We want to find the strain along [010] under uniaxial stress at which Si2CN4 (P2_1/m) has a minimum direct gap of 2.530 eV, with a tolerance of 0.020 eV. To do this, we run RPBE calculations in Quantum ESPRESSO 7.5 at several settings. Keep in mind that a different method, PBEsol, was used to relax the crystal structures before these calculations were done. Only a fixed set of settings is available for the runs, namely -1, 0, +1 and +2 %.

Our first calculation is at −1 %. The result is 2.579 eV.
With the starting setting at one extreme and its result too high, the remaining options all lay in one direction. Following that direction, 0 % was run next and gave 2.490 eV.
Neither −1 % nor 0 % gives a result within the tolerance, although the target of 2.530 eV lies between them and they are neighbours among the available settings. We therefore take 0 % as the closest, with 2.490 eV. If the result changed linearly between the two, the target would be reached at about −0.4 %.